## The electronic permittivity of crystals that contain zinc and the search for a target value

This part of the report searches 10 crystals that contain zinc for one with an electronic permittivity of 7.43, within 0.20, and the electronic permittivity of each candidate is calculated in turn with PBE+D3(BJ) in VASP 6.6.1. From earlier calculations, the band gap is available for every candidate, as shown in the following table.

| candidate | structure | band gap (eV) |
|---|---|---|
| ZnCl2 | Pna2_1 | 4.0 |
| CaZnCl4 | P2/m | 3.8 |
| ZnO | rock salt | 0.8 |
| ZnCl2 | P4_2/nmc | 3.8 |
| ZnSe | P4/nmm | 1.5 |
| MgZnBr4 | P2/m | 3.3 |
| ZnSn5O6 | Pm | 0.6 |
| ZnSn5O6 | Pmm2 | 0.3 |
| MgZnH4O4 | C2/m | 3.0 |
| ZnCl2 | I-42d | 4.0 |

Since earlier results for crystals that contain zinc show that a larger band gap generally comes with a lower electronic permittivity, this was used as a guide in the search. The search begins with ZnCl2 (Pna2_1), for which the calculation gives 3.10. As this is too low, a crystal with a smaller band gap was needed, so ZnSn5O6 (Pm) (band gap of 0.6 eV) came next and gave 7.43. That is within the tolerance, which identifies this crystal as the one being searched for.